The task is to find the share of Ni replaced by Fe giving CoNi (WC type) a net spin moment per atom of 1.74 μB, to within 0.03 μB. Runs are done with PBEsol in VASP 6.6.1. Runs are possible only at 0, 25, 50 and 75 %.

The first run, at 0 %, gives 1.15 μB. Since the first run, at an extreme setting, came out too low, settings on only one side are left. Next: 25 %, giving 1.33 μB.

The last two runs, joined by a straight line, point to about 82 %. The nearest setting available is 75 %, which gives 1.74 μB. That lies within tolerance of the target of 1.74 μB. The search ends after three runs.